The ionisation energy of GaAlAs2 (Cm) is to be brought to 6.055 eV, within 0.020 eV. The required thickness of a film with (010) faces is found by runs with HSE06@PBE, done in GPAW 26.7.0. A separate method, PBEsol, was used earlier to relax the structures. Available settings: 4, 6, 8 and 10 Å. No other settings can be run.

A first run at 6 Å gives 5.759 eV. This result is too low. To find the direction, a second run is needed. At 8 Å, it gives 5.721 eV. That step led away from the target. The next run is made at 4 Å, giving 6.053 eV. With this, the tolerance is met after three runs. No further runs are made.

All runs described above are listed below in the order in which they were made.

\begin{tabular}{lr}
\hline
thickness (Å) & ionisation energy (eV) \\
\hline
6 & 5.759 \\
8 & 5.721 \\
4 & 6.053 \\
\hline
\end{tabular}